Among 14 crystals that contain tin, I searched for one whose band gap equals 1.6 eV to within 0.1 eV, using r2SCAN calculations in VASP, one candidate at a time. The structures used here are those obtained from an earlier relaxation with PBE.

For all candidates, the mean atomic mass is known beforehand. The values are listed below.

| candidate | mean atomic mass (u) |
|---|---|
| NiCuAgSn (F-43m) | 87.2 |
| TiGe2SnO6 (R3m) | 40.8 |
| Si2GeSnO8 (P2/m) | 31.3 |
| Zn4SiGeSn2N8 (P1) | 44.5 |
| ZrSnPb2O6 (Pmm2) | 72.0 |
| SrSn2PbO6 (I-42m) | 62.8 |
| Mn3Cu3Sn2 (Amm2) | 74.1 |
| HfSn3O8 (R-3) | 55.2 |
| Ge3SnSe3S (R3m) | 75.7 |
| Sn2SeS (Pmn2_1) | 87.1 |
| Ni3PtSi2Sn2 (Pm) | 83.1 |
| KLiSnN2 (P-4m2) | 38.6 |
| Si2Ge5Sn (R3m) | 67.3 |
| CuAuSn8 (C222) | 121.0 |

In earlier results for crystals that contain tin, the ones whose mean atomic mass is higher mostly have a band gap that is smaller. This trend, which I apply only within crystals that contain tin, guided the choice.

For the first candidate, Si2Ge5Sn, the calculation gives 0.0 eV. To raise the result, I turned to Si2GeSnO8, which has a lower mean atomic mass of 31.3 u. Its result is 2.8 eV. A straight line through the last two results puts the target at a mean atomic mass of about 46.7 u. Of the remaining candidates, Zn4SiGeSn2N8 comes nearest (44.5 u), and it gives 1.5 eV. This crystal is therefore the one I was looking for.